At which biaxial strain in the (0001) plane does the mean nearest-neighbour distance of AlInSn2O6 (R3) reach 2.0155 Å, within 0.0010 Å? I answer this with PBEsol calculations in VASP 6.6.1. Only the settings -1, -0.5, 0, +0.5 and +1 % can be calculated here.

My first run is at 0 % and yields 2.0076 Å. The value so far is too low. Since stretching a crystal usually moves its atoms apart, I moved to +0.5 %, which gave 2.0125 Å.

A linear estimate gives about +0.81 %. The nearest setting to that is +1 %, where the result is 2.0175 Å. I could not find a setting within the tolerance. +0.5 % and +1 % are adjacent settings whose results bracket 2.0155 Å, yet both miss it. +1 % comes closest, at 2.0175 Å. Interpolating linearly between them puts the target at about +0.80 %.